Consider 10 crystals of space group P-42m. Using MACE-MPA-0 in MACE, we calculate the formation energy candidate by candidate until one reaches −3.565 eV/atom within 0.100 eV/atom.

The table below lists, for each candidate, the volume per atom obtained in earlier calculations.

```
candidate   volume per atom (Å³)
Al2Ga5InN8                11.874
AlGa2InP4                 22.311
ScIn6BN8                  14.161
Mg7MnAs4                  22.738
Zr3HfO8                   11.657
Si6SnPb                   24.454
GaIn6BN8                  13.695
ZrHf2TiO8                 11.039
AlGaB2P4                  15.651
Zn4TeSe2O                 21.259
```

Earlier results give a useful hint here. For crystals of space group P-42m, a larger volume per atom mostly goes together with a higher formation energy, so we can use the volume per atom of each candidate to guide the choice. Beginning with AlGaB2P4, we find −0.211 eV/atom. This is too high, so we turn to a crystal with a smaller volume per atom: ZrHf2TiO8, whose volume per atom is 11.039 Å³. It gives −3.510 eV/atom. We have therefore found the crystal we were looking for, after two runs in total.